### Finding a crystal with a given formation energy among crystals that contain germanium

Exercise: which of 8 crystals that contain germanium has a formation energy of −0.97 eV/atom, within 0.08 eV/atom? The formation energy is calculated with PBE+U in VASP, one candidate at a time.

The mean atomic mass is known in advance for each crystal. Here are the values.

| candidate | structure | mean atomic mass (u) |
|---|---|---|
| Gd2TmPd4Ge4 | Immm | 109.1 |
| Gd3Ga5Pt2Ge4 | Immm | 107.2 |
| KCrGe3O8 | P-1 | 33.6 |
| Ni6GeO8 | P6_3mc | 36.9 |
| Eu2Co4Si3Ge | P4mm | 69.7 |
| Rb2Mn3GeF12 | R-3m | 35.4 |
| CaCr2GeO6 | Cc | 31.3 |
| EuY3Pd4Ge4 | Pmmn | 94.6 |

Among crystals that contain germanium, a higher mean atomic mass mostly goes with a higher formation energy. This is known from earlier results, and it guides our choice.

We start with CaCr2GeO6. The result is −2.44 eV/atom.

The value is below the target. The next candidate should have a higher mean atomic mass. We take EuY3Pd4Ge4, whose mean atomic mass is 94.6 u. The result is −0.92 eV/atom.

This crystal meets the target of −0.97 eV/atom. We stop after two runs.